We want the share of N replaced by P that brings the volume per atom of BN (Fmm2) to 14.079 Å³, give or take 0.300 Å³. Calculations with GFN1-xTB, run in tblite, are used to find it. Only 0, 25, 50, 75 and 100 % are on offer as run settings.

Starting at 50 %, the result is 11.781 Å³. As the value is too low and a single run gives no direction, the next run is at 100 %. It comes out at 16.050 Å³.

The last two runs, joined by a straight line, point to roughly 77 %. Running at 75 %, the nearest available, gives 14.055 Å³. Inside the tolerance, so no further runs are needed. Three runs in all.